From 12 crystals that contain iodine, a crystal is to be identified whose mean nearest-neighbour distance is 2.20 Å, within 0.05 Å. The mean nearest-neighbour distance is obtained one candidate at a time from MACE-MPA-0 calculations in MACE 0.3.16.

The mean atomic mass is known for every candidate and is given in the following table.

```json
[
  {"candidate": "CsPbIBr2", "structure": "P4/mmm", "mean atomic mass (u)": 125.36},
  {"candidate": "CsCaI2Cl", "structure": "P4/mmm", "mean atomic mass (u)": 92.45},
  {"candidate": "K3I2Cl", "structure": "P-3m1", "mean atomic mass (u)": 67.76},
  {"candidate": "K2SnI6", "structure": "P2_1/c", "mean atomic mass (u)": 106.48},
  {"candidate": "Ba2NaIO6", "structure": "Fm-3m", "mean atomic mass (u)": 52.05},
  {"candidate": "CsRbHgPdI6", "structure": "P4/nmm", "mean atomic mass (u)": 128.68},
  {"candidate": "KAgIBr", "structure": "R3m", "mean atomic mass (u)": 88.44},
  {"candidate": "CaCdAsI", "structure": "Pmm2", "mean atomic mass (u)": 88.58},
  {"candidate": "MnCdAsI", "structure": "P3m1", "mean atomic mass (u)": 92.29},
  {"candidate": "Na12I2BrClO4", "structure": "I4/mmm", "mean atomic mass (u)": 35.45},
  {"candidate": "KAl4IO6", "structure": "P6/mmm", "mean atomic mass (u)": 30.83},
  {"candidate": "KSnI3", "structure": "cubic perovskite", "mean atomic mass (u)": 107.70}
]
```

Earlier results for crystals that contain iodine show that those with a higher mean atomic mass mostly have a larger mean nearest-neighbour distance. This guides the choice of candidates. The first candidate is K2SnI6, whose mean nearest-neighbour distance comes out as 3.08 Å. The result lies above the target. The next choice is therefore Ba2NaIO6, whose mean atomic mass of 52.05 u is lower. Its result is 2.17 Å. This lies within the tolerance, and the crystal is accordingly the one sought.